# A search of crystals that contain molybdenum for a specified minimum direct gap

Using GLLB-SC in GPAW 26.7.0, the minimum direct gap is calculated for one candidate after another, in order to find which of 17 crystals that contain molybdenum reaches 4.31 eV within 0.03 eV. Before these calculations, the structures were relaxed with PBE+D3(BJ).

For each candidate, the already known mean atomic mass is listed below.

<table>
<tr><th>candidate</th><th>mean atomic mass (u)</th></tr>
<tr><td>Mo4Se7S (P3m1)</td><td>81</td></tr>
<tr><td>MoTeSe (P-3m1)</td><td>101</td></tr>
<tr><td>Mo4Te3S5 (Cm)</td><td>77</td></tr>
<tr><td>Mo2TeSe3 (Cm)</td><td>93</td></tr>
<tr><td>MoTeSe (P6_3mc)</td><td>101</td></tr>
<tr><td>W3MoSe5S3 (P3m1)</td><td>95</td></tr>
<tr><td>WMoTe4 (C2/m)</td><td>132</td></tr>
<tr><td>Mo2TeSeS2 (Cm)</td><td>77</td></tr>
<tr><td>Mo2Se3S (P-3m1)</td><td>77</td></tr>
<tr><td>Mo2TeSe3 (Pmc2_1)</td><td>93</td></tr>
<tr><td>W3MoSe4S4 (P3m1)</td><td>91</td></tr>
<tr><td>WMo3S8 (P-6m2)</td><td>61</td></tr>
<tr><td>Mo2Te3Se (P3m1)</td><td>109</td></tr>
<tr><td>WMoTeS3 (Pmn2_1)</td><td>84</td></tr>
<tr><td>WMoSeS3 (Cm)</td><td>76</td></tr>
<tr><td>MoGeN2F4 (Amm2)</td><td>34</td></tr>
<tr><td>W3MoTe3Se5 (Pm)</td><td>119</td></tr>
</table>

The choice is guided by earlier results for crystals that contain molybdenum: where the mean atomic mass is higher, the minimum direct gap mostly takes a smaller value.

Starting with Mo4Te3S5, the calculated minimum direct gap is 1.19 eV. As the value falls short of the target, the next candidate should have a lower mean atomic mass. This is MoGeN2F4, at 34 u, which gives 4.32 eV. As this agrees with the target value of 4.31 eV within the tolerance, this crystal is the one sought.